Which of 15 crystals that contain zirconium has a transverse speed of sound of 2.981 km/s, to within 0.200 km/s? To answer this, the transverse speed of sound is calculated candidate by candidate with PET-OMAD-S, using UPET. Values of the mean nearest-neighbour distance from earlier calculations are available for all candidates and are listed below.

| candidate | structure | mean nearest-neighbour distance (Å) |
|---|---|---|
| ZrTi2B6 | R-3m | 1.9799 |
| ZrSnO3 | cubic perovskite | 2.2336 |
| ZrTa6C7 | Immm | 2.2200 |
| ZrHf2NbN4 | Cmmm | 2.2363 |
| ZrTaV2N4 | R-3m | 2.1155 |
| ZrGeO4 | I-4m2 | 1.9292 |
| Zr2Ti3N5 | C2/m | 2.1267 |
| ZrSi5Ge5C | Cm | 2.2439 |
| Zr2HfN3 | C2/m | 2.2454 |
| Zr2Hf2TiN5 | I4mm | 2.1843 |
| ZrCu2Bi2 | P-3m1 | 2.7081 |
| ZrCd3 | I4/mmm | 3.0045 |
| Zr5Hf3C2N6 | Pm | 2.2591 |
| ZrNb3Si4 | Pmm2 | 2.6282 |
| ZrSi7C8 | Pm | 1.8987 |

Since earlier results for crystals that contain zirconium show a lower transverse speed of sound mostly accompanying a larger mean nearest-neighbour distance, this relation serves as a guide in the search.

As the first candidate we take ZrTa6C7. Its transverse speed of sound comes out at 3.406 km/s. Since the result lies above the target, we turn to a crystal with a larger mean nearest-neighbour distance, namely Zr5Hf3C2N6 at 2.2591 Å. It gives 3.893 km/s. For Zr5Hf3C2N6 the result departs from the target instead of approaching it, so the mean nearest-neighbour distance cannot be all that matters. The search goes on from here. To bring the value down toward the target, a crystal with a larger mean nearest-neighbour distance is chosen next: ZrNb3Si4, at 2.6282 Å, which gives 3.080 km/s. With this value inside the tolerance, the crystal sought has been found, and the search ends after three runs.